Matching a target effective electron mass within a set of crystals of space group I-4m2

The task is to find, among 15 crystals of space group I-4m2, a crystal whose effective electron mass is 1.215 mₑ within 0.050 mₑ. We use r2SCAN in VASP 6.6.1 and calculate one candidate after the other. The crystal structures had been relaxed with PBEsol before these calculations.

We start from the minimum direct gap of each candidate, which earlier calculations provide. The values are collected below.

| candidate | minimum direct gap (eV) |
|---|---|
| LaYV2O8 | 3.333 |
| ZrHfTi2O8 | 4.021 |
| ZrHfO4 | 4.883 |
| LiCr4AsO8 | 1.888 |
| Zn2HgSe2S | 0.904 |
| MgHg2S3 | 0.900 |
| ZrHfSi2O8 | 5.733 |
| Al2InB5N8 | 3.588 |
| Si9Ge | 0.712 |
| Si4Ge5Sn | 0.422 |
| Sc5Al2InN8 | 2.866 |
| AlIn2AsP2 | 1.419 |
| ZrHfSi2Se8 | 1.305 |
| LaLuV2O8 | 3.303 |
| Al5SbAs4 | 1.529 |

We pick candidates with one trend in mind. In earlier results for crystals of space group I-4m2, a larger minimum direct gap mostly came with a larger effective electron mass.

We start with Si9Ge. Its effective electron mass is 0.260 mₑ. Since we are below the target, we move to a larger minimum direct gap and try LaYV2O8, with a minimum direct gap of 3.333 eV. This gives 1.221 mₑ. The result is within the tolerance, and this crystal is the one the search was after.